Finding the share of Si replaced by Ge at which PtSi (Pnma) reaches the wanted lattice parameter b

We want to know at which share of Si replaced by Ge the lattice parameter b of PtSi (Pnma) comes to 3.6150 Å, give or take 0.0020 Å. The calculations were done with MACE-MPA-0 in MACE. Keep in mind that we can run it at 0, 6.25, 12.5 and 25 %, and at no other setting.

The first run was at 25 %, with a result of 3.6199 Å. The first run was at one end of the available settings, and its result came out too high. That leaves only the settings on one side, so the next run used 12.5 %, which gives 3.6112 Å. So no available setting works here. The results for the neighbouring settings 12.5 % and 25 % bracket 3.6150 Å, but both miss the tolerance. 12.5 % is the closer one, giving 3.6112 Å. If we join the two results with a straight line, it reaches 3.6150 Å at about 18.0 %.